### A crystal of specified lattice parameter c from crystals of space group Pna2_1

Among 11 crystals of space group Pna2_1, one with a lattice parameter c of 6.47 Å, within 0.07 Å, is sought. Candidates are calculated one at a time with SevenNet-l3i5 in SevenNet 0.13.0.

Known mean atomic mass of the candidates:

| candidate | mean atomic mass (u) |
|---|---|
| MgSiP2 | 29 |
| ZnSnN2 | 53 |
| NaInS2 | 50 |
| MgGeP2 | 40 |
| InCuO2 | 53 |
| ZnSiN2 | 30 |
| SiO2 | 20 |
| InAgS2 | 72 |
| MgSiAs2 | 51 |
| LiInS2 | 46 |
| MgGeAs2 | 62 |

Earlier results for crystals of space group Pna2_1 show that a higher mean atomic mass mostly goes with a larger lattice parameter c. This guides the choice among the candidates. LiInS2 comes first and gives 6.57 Å. Too high, hence a lower mean atomic mass. MgGeP2, at 40 u, gives 6.50 Å. The result is within the tolerance, and this crystal is the one sought.